### Search among films that contain boron for a given electron affinity

Task: find which of 8 films that contain boron has an electron affinity of 4.514 eV, within 0.070 eV. The electron affinity is calculated for one candidate at a time with PBEsol in GPAW 26.7.0. The structures were relaxed beforehand with PBE. Each candidate's band gap, as obtained in earlier calculations, is given here.

```
candidate           crystal structure                   film  band gap (eV)
AlB2P3(11-20)                    P3m1                  3.4 Å            1.5
AlBN2(010)                         Cm                  8.2 Å            2.1
BN(11-20)                    wurtzite                  6.4 Å            3.6
B2PN(11-20)                       R3m                  5.8 Å            1.1
BP(11-20)                    wurtzite                  8.0 Å            1.0
Sc3Al2BN6(11-20)                    –  9 Å, B at the surface            0.8
AlBPN(11-20)                     P3m1                  7.9 Å            1.7
Al5Ga3B2N10(11-20)                  –  8 Å, B at the surface            2.1
```

Within films that contain boron, candidates with a larger band gap have mostly shown a smaller electron affinity in earlier results, which directs the selection.

Run 1: BN(11-20), giving 2.863 eV. The result lies below the target, so the search moves to a smaller band gap. AlB2P3(11-20), at 1.5 eV, gives 4.206 eV. The linear estimate from the last two results is a band gap of about 1.0 eV. The closest candidate left is BP(11-20), at 1.0 eV, which gives 4.630 eV. A straight line through the last two results puts the target at a band gap of about 1.1 eV. Of the remaining candidates, B2PN(11-20) comes nearest (1.1 eV) and gives 4.282 eV. After four runs, the search stops with no crystal found. The results and the guiding rule place the required band gap between 1.0 eV and 1.1 eV. None of the remaining candidates lies there, and the nearest value obtained is 4.630 eV, for BP(11-20).